## YAl3O6 (R3): locating the strain along [0001] under uniaxial stress that yields a chosen maximum zone-centre phonon frequency without LO shift

The question is at which strain along [0001] under uniaxial stress the maximum zone-centre phonon frequency without LO shift of YAl3O6 (R3) reaches 730 cm⁻¹, within 1 cm⁻¹. Calculations with PBEsol in the unnamed code are used to answer it. Only the settings 0, +0.75, +1.5 and +2.25 % were available for the calculations.

The initial run at 0 % returned 741 cm⁻¹. Because the first run was made at the extreme setting and its result was too high, the search can proceed in one direction only. The run at +0.75 % followed and gave 737 cm⁻¹. A straight line through the last two runs reaches the target at about +2.06 %. The nearest available setting, +2.25 %, gave 730 cm⁻¹. The result agrees with the target of 730 cm⁻¹ within the tolerance, so no further runs are needed. The search took three runs.